## Which of the crystals that contain tantalum has the wanted formation energy

Which of 13 crystals that contain tantalum has a formation energy of -2.483 eV/atom, within 0.100 eV/atom? The formation energy is calculated for one candidate at a time with PBE in GPAW. The candidates and their known mean atomic mass are as follows:

| candidate | structure | mean atomic mass (u) |
|---|---|---|
| TaNbV2O8 | Imm2 | 42 |
| Ta3NbRu4 | I4/mmm | 130 |
| TaWSi4 | C2/m | 80 |
| TaMo | CsCl type | 138 |
| TiTaNbN3 | C2/m | 61 |
| TaNbAsP | Imm2 | 95 |
| TiTa | WC type | 114 |
| TaWC2 | P3m1 | 97 |
| TaNbP4 | Cm | 66 |
| HfTa6NbSi8 | Amm2 | 99 |
| Ta3SiGe4 | P-43m | 108 |
| TaNbV2O8 | Immm | 42 |
| TaVSe4 | Cmmm | 91 |

The candidates are crystals that contain tantalum. In earlier results for such crystals, a higher mean atomic mass mostly went with a higher formation energy. This rule guides the search.

TaNbAsP goes first and gives -0.801 eV/atom. Since this exceeds the target, the search moves to a lower mean atomic mass. TaNbV2O8 (Immm) has 42 u and gives -2.507 eV/atom. This crystal is the one sought. No further candidates need checking.